A search for a wanted estimated Vickers hardness among crystals that contain boron

The task is to find, among 12 crystals that contain boron, a crystal with an estimated Vickers hardness of 20.53 GPa. The tolerance is 1.00 GPa. The calculations use r2SCAN in VASP 6.6.1, one candidate at a time. The table below gives the bulk modulus for each candidate. These values come from earlier calculations.

| candidate | structure | bulk modulus (GPa) |
|---|---|---|
| GaBAs2 | P-4m2 | 100 |
| AlB3P4 | Amm2 | 134 |
| AlB2As3 | P3m1 | 105 |
| AlB2PN2 | P3m1 | 218 |
| GaB2PN2 | I-4m2 | 216 |
| AlGa2BP2N2 | Pm | 141 |
| InBAs2 | P-4m2 | 83 |
| BN | zinc blende | 391 |
| B2AsP | P-4m2 | 156 |
| GaBPN | Pmn2_1 | 175 |
| GaB3N4 | P-43m | 320 |
| B4PN3 | P-43m | 292 |

Earlier results for crystals that contain boron help here. In them, bulk modulus and estimated Vickers hardness mostly increase together. The choice of candidate follows from this.

GaBAs2 is the first candidate. It gives an estimated Vickers hardness of 11.07 GPa. This result is too low. A crystal with a higher bulk modulus is tried next. That is GaBPN, with a bulk modulus of 175 GPa. It gives 19.95 GPa. This is within the tolerance of the target. This crystal is the one we were looking for.